### Finding the biaxial strain in the (100) plane that gives NiPd2PtSi4 (Pm) the wanted density

Here we search for the biaxial strain in the (100) plane at which the density of NiPd2PtSi4 (Pm) equals 8.268 g/cm³ to within 0.009 g/cm³, using PET-OMat-S in UPET. The settings we can compute are limited to 0, +0.8, +1.6 and +2.4 %.

The starting point is +1.6 %, with a result of 8.206 g/cm³.

The value so far is too low. Since stretching a crystal usually lowers its density, the next setting to try is 0 %, which gave 8.332 g/cm³.

A linear estimate based on the last two runs gives about +0.81 %. The closest available choice is +0.8 %, which yields 8.271 g/cm³.

That falls within the tolerance, which finishes the search after three runs.

The table below lists every run from this section in the order it was carried out.

```
strain (%)  density (g/cm³)
1.6                   8.206
0                     8.332
0.8                   8.271
```